Among 15 crystals of space group P4mm that contain oxygen, the workflow seeks one with a band gap within 0.10 eV of 3.57 eV, calculating the band gap with G0W0@PBE in VASP 6.6.1 for one candidate at a time. Geometries were relaxed with r2SCAN in a preceding step. The following table gives the mean atomic mass of every candidate, known in advance.

| candidate | mean atomic mass (u) |
|---|---|
| CaZrPb2O6 | 64.2 |
| SrTiPb2O6 | 64.6 |
| MgTiO3 | 24.0 |
| MgSnO3 | 38.2 |
| BaTiO3 | 46.6 |
| Ba2TiSnO6 | 53.7 |
| CaTiO3 | 27.2 |
| SrTiO3 | 36.7 |
| CaHfPb2O6 | 72.9 |
| MgHfO3 | 50.2 |
| MgZrO3 | 32.7 |
| SnPbO3 | 74.8 |
| KNbO3 | 36.0 |
| CaTiPb2O6 | 59.8 |
| Ba2HfTiO6 | 59.7 |

Earlier results for crystals of space group P4mm that contain oxygen indicate that those with a higher mean atomic mass mostly have a smaller band gap, and the search uses this.

Starting with KNbO3, the result is 2.79 eV. This is too low, so the next candidate has a lower mean atomic mass: MgTiO3, with 24.0 u. It gives 4.57 eV. A straight line through the last two results puts the target at a mean atomic mass of about 30.7 u. Of the remaining candidates, MgZrO3 comes nearest (32.7 u) and gives 3.63 eV. The search stops here, since this crystal matches 3.57 eV.